## Locating the biaxial strain in the (010) plane at which Si15Ge (Amm2) attains a required band gap

Using GPAW 26.7.0 with PBEsol, we determined which biaxial strain in the (010) plane brings the band gap of Si15Ge (Amm2) to 0.163 eV, allowing a deviation of 0.020 eV. Runs are available at -2.4, -1.6, -0.8 and 0 % and at no other settings.

Starting at 0 %, we obtain 0.429 eV. Since the first run was made at an extreme setting and the value obtained was too high, the remaining settings all lie on one side. Of these, -0.8 % is the next, and it gives 0.321 eV. A linear estimate based on the last two points places the target near -1.97 %. We therefore ran at -1.6 %, the closest setting available, and obtained 0.170 eV. This lies within the tolerance, and the search ends here.